**Finding a target Fermi velocity for ReW3 (Immm) by varying the strain along [010] under uniaxial stress**

Using PBEsol in Elk, we calculate the Fermi velocity of ReW3 (Immm) at several settings of the strain along [010] under uniaxial stress, looking for the one that gives 6.081 ×10⁵ m/s within 0.007 ×10⁵ m/s. The structures used here were relaxed beforehand with r2SCAN, another method. Runs are available at -1.6, -0.8, 0, +0.8 and +1.6 % and at no other settings.

Our starting point is +0.8 %, which gives 6.132 ×10⁵ m/s. Since the value is too high and one run gives no direction, we probe at 0 %. This gives 6.164 ×10⁵ m/s. The straight line through our last two points crosses the target near +2.07 %. Running at +1.6 %, the closest setting, gives 6.083 ×10⁵ m/s. This is close enough: +1.6 % gives 6.083 ×10⁵ m/s, so the target of 6.081 ×10⁵ m/s is met after three runs.